Task: find which of 14 crystals that contain nickel has an electron mean free path at 300 K of 13 nm, within 1 nm. The electron mean free path at 300 K is calculated for one candidate at a time with r2SCAN in the unnamed plane-wave code.

Each candidate's Fermi velocity, as obtained in earlier calculations, is given here.

\begin{tabular}{lr}
\hline
candidate & mean Fermi velocity (×10⁵ m/s) \\
\hline
Al2NiRu (P4/mmm) & 5.5 \\
TiNiWMo (F-43m) & 2.7 \\
TiAl2Ni (P4/mmm) & 4.2 \\
Ti2NiMo (Heusler) & 3.5 \\
NiTeSe (P3m1) & 5.2 \\
TiAlNiCu (F-43m) & 3.3 \\
AlNiWMo (F-43m) & 3.3 \\
NiRu (P4/nmm) & 3.6 \\
Al2NiRu (Heusler) & 4.4 \\
NiCu3 (I4/mmm) & 5.7 \\
BeNi (CsCl type) & 4.3 \\
NiW3 (Cu3Au type) & 5.5 \\
NbNi3 (I4/mmm) & 4.2 \\
NiMo3 (Cu3Au type) & 5.5 \\
\hline
\end{tabular}

Within crystals that contain nickel, candidates with a higher Fermi velocity have mostly shown a longer electron mean free path at 300 K in earlier results, which directs the selection.

1. TiNiWMo comes first and gives 2 nm.
2. This is too low, so the next candidate has a higher Fermi velocity: Ti2NiMo, with 3.5 ×10⁵ m/s. It gives 13 nm.

This is the crystal being looked for. The search ends after two runs.